This entry seeks the strain along [100] under uniaxial stress at which SiGe (Cm) has a transverse strain of 0.746 %. A deviation of 0.070 % is accepted. The runs use LDA in GPAW. Only the settings -3, -1.5, +1.5 and +3 % are available for runs.

Starting at −1.5 % gives a value of 0.357 %.

The value so far is too low. It is known that a crystal that is stretched in one direction usually shrinks across it. The next setting is chosen on the side this points to. That setting is −3 %. It gives 0.731 %.

This value counts as a match for the target of 0.746 %. The search ends here.